Which of 12 bismuth-doped crystals has a substitution energy of 0.50 eV, within 0.07 eV? The substitution energy is calculated with PBE in GPAW 26.7.0 for one candidate at a time.

Earlier calculations provide the distance to the site's neighbours for every candidate, as collected in the following table.

| candidate | crystal structure | defect | mean distance to neighbours (Å) |
|---|---|---|---|
| Ge3TeSeS | Cm | Bi-doped, −1.5% biaxial strain in the (11-20) plane, cell of 24 atoms | 3.06 |
| Ni2SiO4 | spinel | Bi-doped, cell of 28 atoms | 2.31 |
| TiPtGe | half-Heusler | Bi-doped, cell of 24 atoms | 2.72 |
| SiGe | P2/m | Bi-doped, cell of 24 atoms | 2.69 |
| Si4Ge3C | P-43m | Bi-doped, cell of 32 atoms | 2.59 |
| Ge2Sn | P-3m1 | Bi-doped, cell of 24 atoms | 2.86 |
| Si5Ge6Pb | P3m1 | Bi-doped, cell of 36 atoms | 2.72 |
| BaLi4Se2I2 | P4/mmm | Bi-doped, cell of 36 atoms | 2.77 |
| Sb2AsPO10 | C2 | Bi-doped, cell of 28 atoms | 2.13 |
| SnGeSiC | R3m | Bi-doped, cell of 32 atoms | 2.63 |
| HfSnO4 | Cmmm | Bi-doped, +1.6% biaxial strain in the (100) plane, cell of 24 atoms | 2.24 |
| CdTe | C2 | Bi-doped, −1.5% biaxial strain in the (10-10) plane, cell of 24 atoms | 3.13 |

Since earlier results for bismuth-doped crystals show a larger distance to the site's neighbours mostly going with a lower substitution energy, the candidates are chosen accordingly. The first candidate is Bi-doped SnGeSiC, and its substitution energy comes out as 1.29 eV. Next, because the value is too high, comes Bi-doped Ge2Sn, whose distance to the site's neighbours of 2.86 Å is larger. Its result is 0.50 eV. The crystal thus meets the target within the tolerance, and the search ended.